### Finding the strain along [0001] under uniaxial stress that gives CuAuSn2 (P-3m1) a chosen mean nearest-neighbour distance

This example asks at which strain along [0001] under uniaxial stress the mean nearest-neighbour distance of CuAuSn2 (P-3m1) equals 2.7098 Å, to within 0.0020 Å. We answer it by calculations in GPAW with PBEsol. Calculations are available only at the following settings: 0, +1.2, +2.4 and +3.6 %.

At 0 %, the first calculation gives 2.6736 Å.

The value so far is too low. Since stretching a crystal usually moves its atoms apart, the next setting should lie on the side this indicates, so we try +1.2 %. It gives 2.6881 Å.

We are closer now, though not yet there, so we go on in the same direction to +3.6 %. This gives 2.7145 Å.

The results at +1.2 % and +3.6 % enclose the target. We therefore run at +2.4 %, in between, and get 2.7028 Å.

No available setting meets the target. The neighbouring settings +2.4 % and +3.6 % give results on either side of 2.7098 Å, yet both fall outside the tolerance. The nearest is +3.6 %, with 2.7145 Å, and linear interpolation between the two places the target at about +3.1 %.